Which of 11 crystals that contain indium has a mean nearest-neighbour distance of 2.31 Å, within 0.03 Å? The mean nearest-neighbour distance is calculated for one candidate at a time, with PET-OMat-S in UPET. For all candidates, the mean atomic mass is known in advance. The values are as follows.

```
candidate	mean atomic mass (u)
Y4Sc2GaInN8 (Pm)	46.38
La2Al2InSb (Imm2)	94.73
Sc4InB2N7 (Cm)	29.59
Zr2InCo2 (P4/mbm)	83.03
ScIn3N4 (Pm-3m)	55.68
AlIn3As4 (P-43m)	83.89
In2SeN (R-3m)	80.65
MgZn2GaInO6 (Pm)	39.60
InCl3 (R-3c)	55.29
In8Sb3As4N (P3m1)	99.85
InTlCu2Se2S2 (C2)	83.54
```

Among crystals that contain indium, a higher mean atomic mass mostly goes with a larger mean nearest-neighbour distance, according to earlier results. The search made use of this.

1. Sc4InB2N7 is calculated first. Its mean nearest-neighbour distance comes out as 1.87 Å.
2. The value is too low. The search moves to a higher mean atomic mass. ScIn3N4, with 55.68 u, gives 2.33 Å.

This crystal is therefore the one sought.